**Locating a prescribed elastic constant C13 among crystals that contain oxygen**

Which of 10 crystals that contain oxygen has an elastic constant C13 of 43 GPa, to within 5 GPa? To answer this, candidates are calculated one after another with PET-OMAD-S, using UPET.

For each candidate, the volume per atom has been determined in earlier calculations. These values are as follows.

| candidate | structure | volume per atom (Å³) |
|---|---|---|
| Mg3ZnO4 | P4/mmm | 9.47 |
| LiRhO2 | R-3m | 9.31 |
| KCuO | I4/mmm | 19.25 |
| InBO3 | R-3c | 10.51 |
| TaNbV2O10 | P4 | 13.25 |
| ZrSiO4 | I4_1/amd | 10.90 |
| Li7TaO6 | R3 | 9.16 |
| NaSb3O9 | P6/mmm | 14.43 |
| Ba3In2Cl2O5 | I4/mmm | 18.62 |
| VWCO | P3m1 | 11.42 |

For crystals that contain oxygen, a larger volume per atom has mostly been accompanied by a lower elastic constant C13 in earlier results. This relation is used to direct the search.

The search started from Li7TaO6, for which the calculated elastic constant C13 is 62 GPa. Since the value exceeds the target, the next candidate was chosen with a larger volume per atom. This is InBO3, at 10.51 Å³, and the result was 106 GPa. Contrary to the guiding tendency, InBO3 led away from the target, which suggests that factors other than volume per atom play a part. Further candidates are examined below. Because the result is too high, a candidate with a larger volume per atom followed, namely NaSb3O9 with 14.43 Å³. The calculated value is 28 GPa. From a linear estimate through the last two points, a volume per atom of about 13.68 Å³ is expected to meet the target. TaNbV2O10, with 13.25 Å³, lies closest, and it gave 45 GPa. As this agrees with the target of 43 GPa, the crystal in question is the one sought, found after four runs.